The question was at which biaxial strain in the (0001) plane the c-axis lattice thermal conductivity at 300 K of Al2O3 (R-3c) would come to 42.3 W/(m K), with a tolerance of 1.0 W/(m K). Calculations with PBEsol in VASP 6.6.1 were used to answer it. Calculations were possible only at -2, -1, 0, +1 and +2 %, so the search was restricted to these settings.

The first run, at 0 %, gave 37.1 W/(m K). Because the value was too low and one run could not tell the direction, the next run was placed at +2 %. It gave 27.5 W/(m K).

A linear estimate from the last two runs put the target at about −1.1 %, so we ran at −1 %, the closest setting available. It gave 42.6 W/(m K). With 42.6 W/(m K) at −1 %, the target of 42.3 W/(m K) was met, after three runs.

Below, the runs are listed in the order they were made.

```
strain (%)  c-axis lattice thermal conductivity at 300 K (W/(m K))
0                                                             37.1
2                                                             27.5
−1                                                            42.6
```